## Search for a wanted longitudinal speed of sound among crystals that contain tellurium

Among 11 crystals that contain tellurium, the task is to find one with a longitudinal speed of sound of 3.04 km/s, within 0.05 km/s. The longitudinal speed of sound is calculated with LDA in CP2K, one candidate at a time.

From earlier calculations, the volume per atom is already known for each candidate. The values are as follows.

| candidate | structure | volume per atom (Å³) |
|---|---|---|
| As4Te4SeS | P2/m | 25.038 |
| CdTe | wurtzite | 33.569 |
| Zn4Te3Se | P-43m | 25.908 |
| Pb4TeSe2S | Pmmm | 27.611 |
| LaTe | CsCl type | 29.047 |
| HgCdTe2 | P3m1 | 33.774 |
| Zn4TeSe2S | I-42m | 22.239 |
| AsPTe2Se | R3m | 24.373 |
| Ge2TeS | R-3m | 21.825 |
| GeSnTeSe | P4/mmm | 25.722 |
| Ge2Sn2TeSe3 | P4/mmm | 24.605 |

For crystals that contain tellurium, earlier results indicate that the longitudinal speed of sound is mostly lower where the volume per atom is larger. The choice of candidates follows this trend.

The first candidate is As4Te4SeS, and its longitudinal speed of sound comes out at 3.52 km/s. The result is above the target. We therefore move to a crystal with a larger volume per atom, namely LaTe (29.047 Å³), which gives 3.93 km/s. Against expectation, LaTe lies further from the target. The volume per atom alone does not decide the outcome, so the search goes on. Since the value is too high, the next choice is HgCdTe2, with a larger volume per atom of 33.774 Å³. The result is 3.03 km/s. The result lies within the tolerance, which makes this the crystal the search set out to find.